This section describes a search among 11 crystals of space group P3m1 that contain ruthenium for a maximum zone-centre phonon frequency without LO shift of 219.2 cm⁻¹, within a tolerance of 5.0 cm⁻¹. Each candidate was calculated in turn with PBEsol as implemented in VASP 6.6.1. The following table lists the volume per atom of each candidate, taken from earlier calculations.

```
candidate,volume per atom (Å³)
Al3CoNiRu,12.1
NiRh2Ru,12.8
Cu2AgRu,13.4
NiIr2Ru,13.1
AgRh2Ru,14.2
CuAgRu,13.8
NiPtRu2,13.2
AgPt2Ru,15.0
Al3NiIrRu,12.8
Al3NiCuRu,12.6
CoNiRu,11.5
```

The choice is guided by earlier results for crystals of space group P3m1 that contain ruthenium: those with a larger volume per atom mostly have a lower maximum zone-centre phonon frequency without LO shift.

1. The search begins with Al3NiCuRu. Its maximum zone-centre phonon frequency without LO shift is 348.8 cm⁻¹.
2. This is too high, so the next candidate should have a larger volume per atom. We chose AgPt2Ru, with a volume per atom of 15.0 Å³, which gives 221.2 cm⁻¹.

This crystal is the one we were looking for, and the search ends here.